### Reaching a chosen band gap in CaZrO3 (Pnma) by adjusting share of O replaced by S

Our aim is to tune the share of O replaced by S until the band gap of CaZrO3 (Pnma) equals 4.327 eV within 0.200 eV, with every step computed using HSE06@PBE in GPAW 26.7.0. It should be kept in mind that the geometries come from a prior relaxation with PBE. The calculations, however, can only be carried out at 0, 16.7, 58.3, 91.7 and 100 %, and at no other settings.

A first calculation at 91.7 % returns 2.468 eV. So far the value is below the target. To learn which way to go, we make a second run at 58.3 %, and it returns 3.278 eV. A straight line through the last two runs reaches the target at about 15.0 %. The nearest available setting is 16.7 %, and there the result is 4.224 eV. With this result inside the tolerance, the search stops, having taken three runs in total.

The runs described above are gathered in the table that follows, arranged in the order in which they were performed.

| share replaced (%) | band gap (eV) |
|---|---|
| 91.7 | 2.468 |
| 58.3 | 3.278 |
| 16.7 | 4.224 |